Which of 13 films with (10-10) faces has an ionisation energy of 5.59 eV, within 0.10 eV? To answer this, the ionisation energy is calculated for one candidate at a time with r2SCAN in VASP. All crystal structures were relaxed beforehand with PBEsol. Values of the band gap for all candidates, obtained in earlier calculations, are collected in the table below.

```
candidate        crystal structure                     film  band gap (eV)
Sc5AlN6(10-10)                P31m                    5.4 Å           1.24
LiSbTe2(10-10)               P-3m1                    7.4 Å           1.16
Zn3TeS2(10-10)                   –  10 Å, Te at the surface           1.29
KSnAs(10-10)                     –   7 Å, As at the surface           0.53
SiO2(10-10)                 P3_221                   11.4 Å           3.17
Ba3ICl5(10-10)                   –   14 Å, I at the surface           4.01
In3Sb2P(10-10)                   –   12 Å, P at the surface           0.69
Ge3Sn(10-10)                 P-3m1         14.4 Å, H-capped           0.39
SiGe5C6(10-10)                P31m                   14.3 Å           0.38
Li3LaBi2(10-10)              P-3m1                   16.2 Å           0.32
AlAs(10-10)               wurtzite                   10.4 Å           1.88
AlN(10-10)                wurtzite                   10.8 Å           3.16
Sc2InN3(10-10)               P-3m1                   11.2 Å           0.43
```

Earlier results for films with (10-10) faces show that those with a larger band gap mostly have a higher ionisation energy. This trend, which holds for films with (10-10) faces, guides the choice of candidates.

For Zn3TeS2(10-10), the first candidate, the ionisation energy comes out at 4.52 eV.

That falls short, so the next candidate is AlAs(10-10), with a larger band gap of 1.88 eV. The calculation gives 5.63 eV.

The crystal sought has therefore been found, after two runs.